Task: among 12 crystals that contain bismuth, locate one whose formation energy lies within 0.05 eV/atom of −1.27 eV/atom. Each candidate gets its own LDA calculation in CP2K 2026.2. The table lists the volume per atom of every candidate, taken from earlier calculations.

```
candidate      structure  volume per atom (Å³)
Tl2BiSb           P4/mmm                28.666
Bi4Se5S             C2/m                26.793
Bi3SbTe6             R3m                32.690
Ga2InBiAs2          P3m1                26.708
Al4BiSb3            Pmm2                28.950
Bi3Sb                 Pm                33.069
Ca6BiSbN2          Fm-3m                21.888
Al5BiSb4             R3m                28.836
GeBi2Sb2Te7        P-3m1                31.018
Bi2Sb2Te2Se3S         Pm                27.756
In2CuBiSe2         I-4m2                27.573
NaBiO3               R-3                13.953
```

The choice follows a trend from earlier results: in crystals that contain bismuth, the volume per atom and formation energy mostly rise together, so a larger volume per atom points to a higher formation energy.

The calculation for Al5BiSb4, our first pick, gives −0.15 eV/atom. The result lies above the target. Next is NaBiO3, whose volume per atom is smaller (13.953 Å³), and it yields −1.24 eV/atom. This crystal is the one the search looks for, so it stops here.